## Identifying a crystal with a given change in volume per atom among sulfur-doped crystals

To determine which of 13 sulfur-doped crystals has a change in volume per atom of 3.842 % (tolerance 0.200 %), successive PBE calculations were performed in the unnamed code, one candidate at a time. For reference, the previously calculated distance to the site's neighbours of each candidate is given in the table.

| candidate | crystal structure | defect | mean distance to neighbours (Å) |
|---|---|---|---|
| Ga7Sb6As | R3m | S-doped, cell of 42 atoms | 2.56 |
| TaN | WC type | S-doped, cell of 36 atoms | 2.35 |
| GaAs | wurtzite | S-doped, −1.2% biaxial strain in the (0001) plane, cell of 72 atoms | 2.49 |
| TiO2 | P4_2/mnm | S-doped, cell of 24 atoms | 2.36 |
| HfNb3C2N2 | P-6m2 | S-doped, cell of 32 atoms | 2.42 |
| Zr6CN3 | R3 | S-doped, cell of 30 atoms | 2.48 |
| YSc3AlN5 | R3m | S-doped, cell of 30 atoms | 2.50 |
| TaNbP2 | Imm2 | S-doped, cell of 36 atoms | 2.54 |
| Mn3O4 | I4_1/amd | S-doped, cell of 28 atoms | 2.30 |
| Sc5InN6 | P2/m | S-doped, cell of 24 atoms | 2.47 |
| KCl | rock salt | S-doped, cell of 32 atoms | 3.24 |
| Ga5In2As2P5 | R3m | S-doped, cell of 42 atoms | 2.50 |
| Cs2SnI6 | Fm-3m | S-doped, cell of 36 atoms | 2.43 |

Among sulfur-doped crystals, earlier results show that a larger distance to the site's neighbours generally goes with a smaller change in volume per atom. This trend guided the choice of candidates.

S-doped GaAs was calculated first, with a change in volume per atom of −0.213 %. With the result below the target, the search moved to S-doped Mn3O4, whose distance to the site's neighbours is smaller at 2.30 Å, and obtained 3.855 %. This crystal thus satisfies the target of 3.842 % and concludes the search.